**Tuning the band gap of AlGe2SbS5 (single layer) through the biaxial strain in its plane**

The aim is to find the biaxial strain in its plane at which AlGe2SbS5 (single layer) has a band gap of 1.17 eV, to within 0.01 eV. The runs use GLLB-SC in GPAW. All structures had been relaxed with PBEsol before these calculations. Calculations can be done at -1.6, -0.8, 0, +0.8 and +1.6 % and at no other setting.

The first run, at 0 %, gives 0.97 eV. That falls short of the target. A second run at -1.6 % should show the direction, and it gives 0.49 eV. The last two runs, joined by a straight line, point to about +0.67 %. So the next run is at +0.8 %, the nearest setting available, and it gives 1.16 eV. This meets the target, and we stop.